Search over biaxial strain in the (001) plane for a given band gap of Mo4SeS7 (Cm)

The question addressed here is at which biaxial strain in the (001) plane the band gap of Mo4SeS7 (Cm) comes to 0.82 eV, allowing a deviation of 0.01 eV. Calculations with PBE+D3(BJ), run in VASP 6.6.1, are used to answer it. Runs can be carried out at 0, +0.75, +1.5 and +2.25 % and at no other settings.

Starting at 0 %, the value obtained is 0.75 eV. The search began at one end of the settings, where the result turned out too low. Only one direction was left open after that, and the following run, at +1.5 %, gave 0.83 eV. With this the search was complete, since the result is within the tolerance. An interpolation between the runs places the setting for exactly 0.82 eV at about +1.312 %.